### Searching films with (111) faces for a given surface energy

This section looks for one among 15 films with (111) faces with a surface energy of 1.253 J/m², within 0.040 J/m². Candidates are calculated one at a time with EAM in LAMMPS. The following table collects known values. It lists the mean nearest-neighbour distance of each candidate, as found in earlier calculations.

```
candidate   crystal structure    film  mean nearest-neighbour distance (Å)
Fe(111)                   bcc  10.6 Å                               2.4522
AgPt3(111)         Cu3Au type   6.8 Å                               2.6925
Ag3Au(111)         Cu3Au type   9.6 Å                               2.8113
Cu(111)                   fcc  12.6 Å                               2.5433
Au(111)                   bcc   7.5 Å                               2.6629
CuAu3(111)         Cu3Au type  11.5 Å                               2.7098
Al3Ag(111)         Cu3Au type  14.1 Å                               2.8305
AgAu3(111)         Cu3Au type   7.0 Å                               2.8024
NiAg3(111)         Cu3Au type   6.8 Å                               2.7447
Fe3Pd(111)         Cu3Au type   6.5 Å                               2.5715
Pd(111)                   fcc   9.0 Å                               2.6909
AlCu3(111)         Cu3Au type   4.3 Å                               2.5232
TaAg3(111)         Cu3Au type   7.2 Å                               2.8142
Nb(111)                   bcc   4.7 Å                               2.5881
Co3Au(111)         Cu3Au type   6.3 Å                               2.5594
```

Earlier results for films with (111) faces show that those with a larger mean nearest-neighbour distance mostly have a lower surface energy. This guides the choice.

The first calculation is for TaAg3(111). Its surface energy is 1.060 J/m². Since this is too low, AgAu3(111) is chosen next. Its mean nearest-neighbour distance, 2.8024 Å, is smaller. It gives 0.944 J/m². For AgAu3(111), the value moved away from the target, against the rule. The mean nearest-neighbour distance alone does not decide the result. The search continues. To bring the value up, the next candidate has a smaller mean nearest-neighbour distance: CuAu3(111) (2.7098 Å). The result is 1.265 J/m². This crystal fits. Three runs were made in all.